Y2SiGeO7 (Cm): setting mean nearest-neighbour distance by biaxial strain in the (001) plane

Target for Y2SiGeO7 (Cm): mean nearest-neighbour distance of 1.8017 Å, tolerance 0.0004 Å. The setting varied is biaxial strain in the (001) plane. Calculations use MACE-MPA-0 in MACE 0.3.16. The available settings are -1, 0, +1 and +2 %, and no others can be run.

First run at 0 % gives 1.7970 Å. As stretching a crystal usually moves its atoms apart, a value that is too low calls for a step toward +2 %. That run gives 1.8018 Å. 1.8018 Å at +2 % is within tolerance. Search closed after two runs. Interpolated setting for exactly 1.8017 Å: about +1.96 %.